This search varies the share of Cd replaced by Zn for Ga2Cd3GeO8 (Cm). The target is a lattice parameter b of 3.300 Å, give or take 0.005 Å. The calculations use SevenNet-0 in SevenNet. We can run at 0, 33.3, 66.7 and 100 %. No other settings are possible.

We start at 33.3 %. The result is 3.285 Å. This lies below the target. A second run at 66.7 % should show which way to go. It yields 3.202 Å.

That step was in the wrong direction. A run on the other side, at 0 %, gives 3.300 Å. This is close enough to the target of 3.300 Å. The search is complete.